### Finding the share of Si replaced by Pb that gives Si3Sn (P3m1) a chosen volume per atom

For Si3Sn (P3m1), we search for the share of Si replaced by Pb that brings the volume per atom to 23.409 Å³, accepting any result within 0.800 Å³. All runs use PET-OMAD-S in UPET. Runs are available at 0, 33.3, 66.7 and 100 % and at no other settings.

A first calculation at 100 % returns 39.665 Å³. With the first run at a limit of the range and its value too high, the remaining choices all lie on one side. The run at 66.7 % yields 33.709 Å³. Fitting a straight line through the last two runs, we expect the target near 9 %. The closest setting available is 0 %, and there the result is 23.246 Å³. The result is close enough to the target of 23.409 Å³, and no further runs are needed.